Finding the shear strain ε_xy that gives K2S (antifluorite) the wanted shortest interatomic distance

Using PBE in the unnamed plane-wave code, I search for the shear strain ε_xy at which the shortest interatomic distance of K2S (antifluorite) equals 3.213 Å, within 0.002 Å. For this question, I am limited to 0, +0.29, +0.57, +0.86, +1.14, +1.43, +1.71 and +2 %.

The first run, at 0 %, gives 3.231 Å. My first run used a setting at the end of the range, and its value came out too high. Only settings on one side remain, so I try +0.86 % next, which gives 3.218 Å.

A straight line through the last two runs reaches the target at about +1.19 %. The nearest setting available is +1.14 %, which gives 3.214 Å. With this I have reached 3.213 Å within the tolerance, after three runs in all.